Problem: find the biaxial strain in the (001) plane for which the phonon-limited hole mobility at 300 K normal to the strained plane of CdTe (zinc blende) equals 197.20 cm²/(V s) within a tolerance of 7.00 cm²/(V s). Calculations use PBEsol in Quantum ESPRESSO 7.5. The mobility also draws on other calculations: HSE06 bands from VASP, and GGA electron–phonon couplings from Quantum ESPRESSO. Consider only 0, +1.2, +2.4 and +3.6 %, since runs at any other setting are not possible here.

The first run, at 0 %, gives 101.68 cm²/(V s).

The first value is too low, and it was obtained at an end of the range. Only one direction is left. Setting +2.4 % gives 200.37 cm²/(V s). Since this agrees with the target 197.20 cm²/(V s) within the tolerance, the search stops here.